**A screen of crystals that contain lithium by formation energy**

Our aim was to find a candidate among 14 crystals that contain lithium with a formation energy within 0.0900 eV/atom of -1.3175 eV/atom. The calculations were done one crystal at a time in VASP 6.6.1 with r2SCAN.

From earlier calculations we already know the mean nearest-neighbour distance for every candidate. These values are shown here:

| candidate | mean nearest-neighbour distance (Å) |
|---|---|
| Na3LiI4 (P-43m) | 2.8945 |
| Li3ScCl4F2 (I4/mmm) | 2.1643 |
| Li2HgBi (F-43m) | 3.0938 |
| LiAlSe2 (I-42d) | 2.4346 |
| Li4AlGa3O8 (P1) | 1.8525 |
| Li3BiO4 (I-42m) | 1.9678 |
| Li2S (P6_3/mmc) | 2.2933 |
| LiIrS2 (P-3m1) | 2.4606 |
| Li2HgI4 (I-4) | 2.7769 |
| Li7Mn4IrO12 (C2) | 1.9647 |
| LiGa2Ir (Heusler) | 2.6108 |
| Li2InPb (P6_3/mmc) | 2.8833 |
| LiTiAlPd (F-43m) | 2.6521 |
| Li2Sn5 (P4/mbm) | 3.0294 |

Our choice was guided by earlier results for crystals that contain lithium, where those with a larger mean nearest-neighbour distance mostly also have a higher formation energy. We started with Li7Mn4IrO12, which gives -2.0863 eV/atom. This is too low, so next we tried a crystal with a larger mean nearest-neighbour distance: Li2S, whose mean nearest-neighbour distance is 2.2933 Å. It gives -1.3556 eV/atom. This crystal fits the target of -1.3175 eV/atom, and the search ends after two runs.